I wanted to know at which biaxial strain in the (001) plane the in-plane stress of Al3GaBi4 (P-43m) reaches 0.288 GPa, within 0.060 GPa. I answered this with calculations using PBE in SIESTA. I can only run the calculation at the following settings: -1, -0.5, +0.5 and +1 %.

A first calculation at −1 % gives −0.581 GPa. So far the value is too low. Since more stretching needs more tensile stress, I moved to −0.5 %, which gives −0.275 GPa. A straight line through the two latest runs points to about +0.42 %. The nearest available setting is +0.5 %, where I obtained 0.275 GPa. I stopped here: +0.5 % gives 0.275 GPa, which meets the target.